# Tuning the volume per atom of HfSn2 (P6_222) by biaxial strain in the (0001) plane

We looked for the biaxial strain in the (0001) plane at which the volume per atom of HfSn2 (P6_222) comes to 22.0 Å³, allowing a tolerance of 0.1 Å³. Each run used r2SCAN in the unnamed plane-wave code. Calculations are available only at the following settings: -1.2, 0, +1.2 and +2.4 %.

Starting from 0 %, the first result is 22.3 Å³. The value so far is too high. Since stretching a crystal usually gives it more volume, the next setting to try is −1.2 %, which gives 21.8 Å³. Here the available settings are simply too coarse. The target of 22.0 Å³ falls between neighbouring settings −1.2 % and 0 %, and neither result is within the tolerance. Interpolating in a straight line gives about −0.7 %. The closest actual result is 21.8 Å³, for −1.2 %.